The question was at which thickness of a hydrogen-capped film with (110) faces the minimum direct gap of GeSn (zinc blende) reached 2.2 eV, within 0.1 eV. We answered it with r2SCAN calculations in GPAW. The geometries came from an earlier relaxation with PBEsol. The answer had to come from runs at 4.3, 6.5, 8.6 and 10.8 Å. Those were the only settings allowed.

The search began at 6.5 Å, which gave 1.5 eV. The result fell short. We needed a second point, so we ran at 4.3 Å. The value was 2.2 eV. This was within the tolerance. The search stopped.